## Which biaxial strain in the (010) plane gives Si2GeN4 (Pm) the density we want

Goal: find the biaxial strain in the (010) plane at which the density of Si2GeN4 (Pm) is 4.01 g/cm³, give or take 0.01 g/cm³. The calculations are done with PET-OMAD-S in UPET. Runs can only be done at the following settings: -2.25, -1.5, -0.75 and 0 %.

At 0 %, the first calculation gives 3.96 g/cm³. So far the result is too low. The physics helps here: stretching a crystal usually lowers its density. Following that, we go to -0.75 %, which gives 4.00 g/cm³. This falls inside the tolerance, so the search is finished.